Among 13 crystals of the Cu3Au type that contain gallium, we look for one whose density comes to 6.79 g/cm³ within 0.20 g/cm³, calculating the density with PBEsol in VASP for one candidate after another.

For guidance we have the mean atomic mass of each candidate, which is known in advance and given in the following table.

```
candidate  mean atomic mass (u)
NdGa3                      88.4
TaGa3                      97.5
GaFe3                      59.3
Ce3Ga                     122.5
GaNi3                      61.5
LuGa3                      96.0
MgGa3                      58.4
LiGa3                      54.0
Ga3Rh                      78.0
ScGa3                      63.5
YGa3                       74.5
GaRu3                      93.2
LaGa3                      87.0
```

Among crystals of the Cu3Au type that contain gallium, a higher mean atomic mass has mostly gone together with a higher density in earlier results. The search makes use of this tendency.

The search starts with TaGa3, and the result is 10.30 g/cm³. The value is above the target, and the next candidate is therefore MgGa3, whose mean atomic mass of 58.4 u is lower. Its result is 5.45 g/cm³. The last two results, read as a straight line, place the target at a mean atomic mass of about 69.2 u. This points to YGa3, the nearest of the remaining candidates at 74.5 u, which gives 6.64 g/cm³. With this value inside the tolerance, the crystal in question has been found.